We screen 12 crystals of space group C2/m that contain oxygen for a minimum direct gap of 0.861 eV, with a tolerance of 0.100 eV. Each calculation uses PBEsol in VASP 6.6.1 and treats a single candidate.

For each candidate, the formation energy is known from previous calculations. These values are shown below.

```
candidate   formation energy (eV/atom)
Sr2AgAuO4                        −1.61
LaYO3                            −3.56
Cd2Sn3O8                         −1.55
CaZnO2                           −2.20
Li3Ag5O4                         −0.73
NaSc2AgO4                        −2.58
Hf4TiO10                         −3.46
HfSi2GeO8                        −2.64
TaAlO4                           −3.03
HfGa4O8                          −2.34
Cs3GaO3                          −1.62
Ga2In2GeO8                       −1.79
```

In earlier results for crystals of space group C2/m that contain oxygen, a higher formation energy usually accompanies a smaller minimum direct gap. Candidates are chosen with this in mind.

We compute Sr2AgAuO4 first and obtain 1.537 eV.

The result is too high. We therefore pick a crystal with a higher formation energy: Li3Ag5O4, at −0.73 eV/atom. It gives 0.852 eV.

It matches 0.861 eV within the tolerance. The search ends after two runs.